**Tuning the volume per atom of AlBAs2 (P-4m2) through the strain along [100] under uniaxial stress**

Using optB88-vdW in CP2K, we look for the strain along [100] under uniaxial stress that brings the volume per atom of AlBAs2 (P-4m2) to 18.698 Å³, within 0.009 Å³. What we have to work with is a fixed set of settings, namely -0.5, 0, +0.5 and +1 %.

Our opening run at +0.5 % yields 18.764 Å³.

The value so far is too high, and since stretching a crystal usually gives it more volume, the next setting to try is 0 %, which gives 18.701 Å³.

That is within the tolerance of the target, so the search stops here.